We search for the biaxial strain in the (001) plane that sets the volume per atom of VPt2Si3 (Pmc2_1) to 14.17 Å³ within 0.05 Å³. Each run uses PET-OMAD-S in UPET 0.3.1. Calculations are available only at -2.4, -1.2, 0, +1.2 and +2.4 %.

We start at −1.2 %. This gives 13.86 Å³. The current result is too low. It is known that stretching a crystal usually gives it more volume. This points to +1.2 %, which yields 14.32 Å³. We draw a straight line through the last two results. It reaches the target at about +0.4 %. At 0 %, the nearest option, we obtain 14.08 Å³. The target of 14.17 Å³ lies between the results for 0 % and +1.2 %. These are neighbouring settings. Neither result lies within the tolerance. The closest is 0 %, with 14.08 Å³. Linear interpolation reaches the target at about +0.4 %.